**Searching crystals that contain iodine for a given minimum direct gap**

Which of 8 crystals that contain iodine has a minimum direct gap of 3.216 eV? A deviation of up to 0.070 eV is accepted. The minimum direct gap is computed with LDA in ABINIT, for one crystal after another. Structure relaxation was done in a separate step with PBE.

Each candidate's mean atomic mass is available before the search starts. The values are as follows.

\begin{tabular}{lrr}
\hline
candidate & structure & mean atomic mass (u) \\
\hline
CsNaI2 & P-3m1 & 102 \\
CsInI2 & P-3m1 & 125 \\
CsKI2 & P-3m1 & 106 \\
Cs2HfI6 & Fm-3m & 134 \\
Cs2PtI6 & Fm-3m & 136 \\
KLiHI & P4mm & 43 \\
CsLiI2 & P-3m1 & 98 \\
Cs2TeI6 & Fm-3m & 128 \\
\hline
\end{tabular}

Earlier results cover crystals that contain iodine. They show that a higher mean atomic mass mostly comes with a smaller minimum direct gap. The workflow uses this to pick candidates.

Cs2PtI6 is calculated first. It gives 0.535 eV. Since the value is too low, the next crystal needs a lower mean atomic mass. KLiHI has a mean atomic mass of 43 u. Its calculated value is 3.626 eV. This result is too high. The next candidate therefore has a higher mean atomic mass. It is CsLiI2, with a mean atomic mass of 98 u. Its result is 3.188 eV. The sought crystal has been found. No further candidates are checked.